Among 14 crystals of four elements, one with a maximum zone-centre phonon frequency without LO shift of 115.46 cm⁻¹ is sought. The tolerance is 20.00 cm⁻¹. Candidates are calculated one after the other with PBE in GPAW. The bulk modulus of every candidate is known from earlier calculations. It is listed below.

\begin{tabular}{lrr}
\hline
candidate & structure & bulk modulus (GPa) \\
\hline
AlGa2SbAs2 & I-4m2 & 58 \\
Ge2SnTeSe2 & P3m1 & 33 \\
BeCd2Se2S & Imm2 & 56 \\
MgHg2Te2Se & P3m1 & 36 \\
NbMnAlCo & F-43m & 204 \\
ZnCd2SeS2 & P3m1 & 54 \\
Al2InAs2N & I-4m2 & 80 \\
KIn2AgSe2 & P-3m1 & 34 \\
AlInBiAs & Pmm2 & 44 \\
CsTlICl & P4mm & 10 \\
BaMoGeO6 & P312 & 91 \\
SrTi2PbO6 & Pmm2 & 58 \\
Al4SbAsP2 & P-42m & 68 \\
YZnAlPd & F-43m & 93 \\
\hline
\end{tabular}

The candidates are crystals of four elements. For such crystals of four elements, earlier results link a higher bulk modulus with a higher maximum zone-centre phonon frequency without LO shift in most cases. The choice relies on this link.

1. The opening candidate is MgHg2Te2Se, with a result of 275.34 cm⁻¹.
2. The result is above the target. So a crystal with a lower bulk modulus comes next: CsTlICl, at 10 GPa. It yields 112.56 cm⁻¹.

The match is found. The search ends here, after two runs.